Finding the shear strain between [100] and [001] that gives GaAlAs2 (P-4m2) a desired minimum direct gap

Suppose we need the minimum direct gap of GaAlAs2 (P-4m2) to be 0.991 eV, within 0.010 eV. Calculations with PBEsol in the unnamed plane-wave code tell us which shear strain between [100] and [001] achieves this. Calculations are available only at the following settings: 0, +1.8, +3.6 and +5.4 %.

A first calculation at 0 % yields 1.068 eV.

Starting at the limit of the range, the first run gave too high a value. The remaining settings all lie on one side of it. Of these, +3.6 % comes next. Its run gives 0.902 eV.

Following a straight line through the previous two results leads to about +1.7 %, so the next run is at +1.8 %. It gives 0.991 eV.

Since this agrees with 0.991 eV within the tolerance, the search is complete after three runs.